For NbS (NiAs type), we seek the strain along [1-100] under uniaxial stress at which the mean nearest-neighbour distance equals 2.5019 Å within 0.0006 Å, using PBEsol calculations in the unnamed code. For reference, the available settings are -3, -1.5, 0, +1.5 and +3 %, and no others.

The first run, at 0 %, gives 2.5003 Å.

The value so far is too low. Since stretching a crystal usually moves its atoms apart, the next run moves to +1.5 %, which gives 2.5019 Å. The value is now close enough to 2.5019 Å, and the search ends after two runs.